This search looks for the share of Ga replaced by Al at which the formation energy of Ga6In2As5N3 (Pm) hits −0.32 eV/atom to within 0.02 eV/atom, using r2SCAN as implemented in VASP. Only 0, 33.3, 66.7, 83.3 and 100 % are available as settings for a run.

A first calculation at 100 % yields −0.58 eV/atom.

Because the first run already used an extreme setting and its value was too low, the search can only move in one direction. We tried 66.7 % next, which gives −0.43 eV/atom.

Drawing a straight line through the last two points puts the target near 42 %. So we go to 33.3 %, which gives −0.33 eV/atom.

That is close enough to −0.32 eV/atom to count, so the search ends after three runs.